A search for a given band gap among crystals that contain lead

We search 14 crystals that contain lead for a band gap of 2.2 eV, within 0.2 eV, using optB88-vdW calculations in VASP, one candidate after another. Structures were not relaxed with the method used here but earlier, with PBEsol. The following table gives the mean atomic mass, which is known in advance for all candidates:

\begin{tabular}{lrr}
\hline
candidate & structure & mean atomic mass (u) \\
\hline
ZnCu2PbSe4 & I-42m & 89.44 \\
MgPb7S8 & P2/m & 108.20 \\
KTlPb2I6 & P4/mmm & 141.93 \\
PbSO3 & Pnma & 57.45 \\
Cd2Sn5PbTe6Se2 & Fmmm & 121.82 \\
CdPbSe2 & P3m1 & 119.39 \\
Ba3PbS4O12 & Pm & 46.97 \\
ZnPbSe2 & I4/mcm & 107.63 \\
SrZrSnPbO6 & P4/mmm & 60.07 \\
GePb2C & P3m1 & 124.76 \\
SrTiSnPbO6 & P4/mmm & 55.74 \\
ZrTi2Pb3O9 & Pm & 63.50 \\
Pb2SeS & P4/mmm & 131.36 \\
Cd5PbSe3S3 & Cm & 91.86 \\
\hline
\end{tabular}

Earlier results for crystals that contain lead show that those with a higher mean atomic mass mostly have a smaller band gap, and this guides the choice.

First, GePb2C is calculated, giving 0.0 eV.

With the value below the target, ZnCu2PbSe4 is chosen for its lower mean atomic mass of 89.44 u. It yields 0.0 eV.

Since the result is too low, we pick a crystal with a lower mean atomic mass, namely Ba3PbS4O12 (46.97 u), and get 4.3 eV.

From a linear estimate based on the last two results, the target lies near a mean atomic mass of 67.71 u. We take ZrTi2Pb3O9 (63.50 u) and get 2.1 eV.

That is within the tolerance, so this crystal is the answer, found after four runs.